Finding the pressure at which Cd5SeS4 (R3m) reaches a given mean nearest-neighbour distance

The mean nearest-neighbour distance of Cd5SeS4 (R3m) depends on the pressure. We seek the setting that gives 2.506 Å, within 0.004 Å, using calculations with Stillinger-Weber in LAMMPS 22 Jul 2025. The admissible settings for a run are 0, 2, 4 and 6 GPa. No other values can be treated.

The calculation at 0 GPa, our starting point, gives 2.533 Å. As the value found so far is too high and pressure usually brings the atoms closer together, the search continues with 2 GPa. The result at this setting is 2.506 Å. This lies within the tolerance of the target, and the search ends here after two runs.